A screen of crystals of space group P31m for a target effective electron mass

We searched 11 crystals of space group P31m for an effective electron mass of 0.118 mₑ (within 0.010 mₑ). The effective electron mass of each candidate was computed in turn with PBEsol in VASP.

The band gap of each candidate is known from earlier calculations and is listed below.

```
candidate        band gap (eV)
Cs4Au6S5                 2.232
Al3GaB2P6                0.822
Na6S5O                   0.908
LiAg5I6                  1.604
Mg3Zn3Cd4Hg2S12          1.245
Zn6Te3SeS2               0.315
Sc6Al3Ga2BN12            2.258
AlIn2B3N6                1.964
Al2In3BSb3P3             0.335
Mg3Zn3TeSe5              1.629
Al5InSb6                 0.819
```

For crystals of space group P31m, earlier results indicate that the effective electron mass is mostly larger where the band gap is larger. We rely on this when choosing candidates.

Calculating Cs4Au6S5 first, we find an effective electron mass of 0.671 mₑ. This is too high, so we turn to a crystal with a smaller band gap: Zn6Te3SeS2, whose band gap is 0.315 eV. It gives 0.109 mₑ. The result falls within the tolerance, so this is the crystal the search was after.